Our goal here: a minimum direct gap of 3.109 eV for ScNbSi2O8 (I-4m2), within 0.020 eV, by choosing the right biaxial strain in the (001) plane. All runs are done with r2SCAN in VASP. Before running these calculations, we relaxed all structures with PBE. The settings we are able to run are 0, +1.2, +2.4 and +3.6 %, and no others.

Starting at +2.4 %, we obtain 3.216 eV. Since the value is too high and one run gives no direction, we try +1.2 % next, which gives 3.324 eV. From the last two runs, a linear estimate puts the target at roughly +3.6 %. We run at +3.6 %, as close as we can get, and obtain 3.105 eV. This value is close enough to the target, and we stop after three runs.